For ZrNbO4 (P4/mmm), we seek the strain along [110] under uniaxial stress giving a density of 6.443 g/cm³, with a tolerance of 0.006 g/cm³, from PBEsol calculations carried out in Quantum ESPRESSO. Calculations are available only at 0, +1.2, +2.4 and +3.6 %.

We begin at +2.4 %, which gives 6.487 g/cm³. It is known that stretching a crystal usually lowers its density. As the result was too high, the search moved to +3.6 % and obtained 6.446 g/cm³. The value of 6.446 g/cm³ at +3.6 % meets the target. In total, two runs were needed.